**Tuning the volume per atom of Ga4SbP3 (Amm2) by strain along [100] under uniaxial stress**

Calculations (PET-OMAD-S, UPET) are used to find at which strain along [100] under uniaxial stress the volume per atom of Ga4SbP3 (Amm2) equals 22.08 Å³, to within 0.01 Å³. Calculations can be carried out at 0, +0.5, +1 and +1.5 % and at no other settings.

The search begins at 0 %, which gives 22.03 Å³. The value so far is too low. Since stretching a crystal usually gives it more volume, the next setting was taken on the side this indicates: +1 %, which gave 22.14 Å³. The linear estimate is about +0.45 %. Nearest setting: +0.5 %. Result: 22.08 Å³. The value is within the tolerance, and the search was stopped here, after three runs.